For Y2TaNbO8 (C2), the density depends on the strain along [001] under uniaxial stress. The aim is a density of 6.280 g/cm³, within 0.005 g/cm³. We calculate it with MACE-MPA-0 in MACE 0.3.16. Only the settings -1.5, -0.75, 0, +0.75 and +1.5 % can be computed. Values between them are not available.

At 0 %, the starting point, the value is 6.290 g/cm³. The current value is too high. We recall that stretching a crystal usually lowers its density. This points to +1.5 % as the next setting, and the calculation gives 6.244 g/cm³.

The target is enclosed by the runs at 0 % and +1.5 %. We therefore try +0.75 %, between them, and obtain 6.267 g/cm³. The target of 6.280 g/cm³ falls between the results of 0 % and +0.75 %, which are adjacent settings. Both miss the tolerance. We therefore report 0 % as the closest, with 6.290 g/cm³. A linear estimate gives about +0.33 % for the target.

The table gives every run from the steps above. Rows follow the order of calculation.

| strain (%) | density (g/cm³) |
|---|---|
| 0 | 6.290 |
| 1.5 | 6.244 |
| 0.75 | 6.267 |